Biaxial strain in its plane as a means of setting the minimum optical phonon frequency of MoSe2 (single layer)

The question addressed here is what biaxial strain in its plane gives MoSe2 (single layer) a minimum optical phonon frequency of 145.3 cm⁻¹, allowing a deviation of 0.6 cm⁻¹. It is answered by calculations with GFN1-xTB in tblite. The setting may take the values -3, -1.5, 0, +1.5 and +3 % and no others.

A first calculation at 0 % gives a value of 140.3 cm⁻¹.

A second run at -1.5 % is needed to find the direction, since the value so far is too low. It returns 143.0 cm⁻¹.

From a linear estimate based on the last two runs, about -2.8 % is expected to give the target. The calculation is therefore run at -3 % and returns 145.1 cm⁻¹.

This value meets the target within the tolerance, and the search is therefore complete.